### Finding the pressure that gives W4Si7Ge (Amm2) the wanted lattice parameter c

The aim here is to find the pressure at which W4Si7Ge (Amm2) has a lattice parameter c of 7.81 Å, within 0.01 Å. The calculations use r2SCAN in VASP. We only have calculations at 0, 2, 4 and 8 GPa, so those are the settings to choose from.

At 0 GPa, the first result is 7.85 Å. The value so far is too high. Since pressure usually shortens the lattice parameters, the next setting to try is 2 GPa, which gives 7.83 Å. From the last two runs, a linear estimate gives roughly 4.0 GPa. The next run is at 4 GPa, the nearest available, and gives 7.81 Å. That result is within the tolerance, which ends the search.